The target is a minimum direct gap of 1.6 eV, within 0.1 eV, among 11 crystals of three elements. Each candidate is calculated separately with HSE06 in VASP. Before these calculations, all structures had been relaxed with PBE. The candidates and their known mean atomic mass are as follows:

| candidate | structure | mean atomic mass (u) |
|---|---|---|
| HgPbS2 | P-4m2 | 118.0 |
| Ca3PCl3 | Pm-3m | 36.8 |
| Y2MgSe4 | spinel | 74.0 |
| K2TiCl6 | Fm-3m | 37.6 |
| InCuSe2 | P-4m2 | 84.1 |
| Hf2N2O | Imm2 | 80.2 |
| BC2N | Pmm2 | 12.2 |
| ZrPtGe | half-Heusler | 119.6 |
| Al2GaP3 | P3m1 | 36.1 |
| HfAu4S4 | I-42m | 121.6 |
| LiInTe2 | I-42d | 94.2 |

In earlier results for crystals of three elements, mean atomic mass and minimum direct gap mostly move in opposite directions, a higher mean atomic mass coming with lower values of minimum direct gap. The next candidate is chosen accordingly.

Calculated first, BC2N gives 3.1 eV.

This is more than the target, which points toward a higher mean atomic mass. Y2MgSe4, with 74.0 u, gives 2.2 eV.

The last two results, joined by a straight line, suggest a mean atomic mass of about 115.2 u. Among the rest, HgPbS2 (118.0 u) is nearest. It gives 1.7 eV.

This is the crystal that was looked for, and the search ends.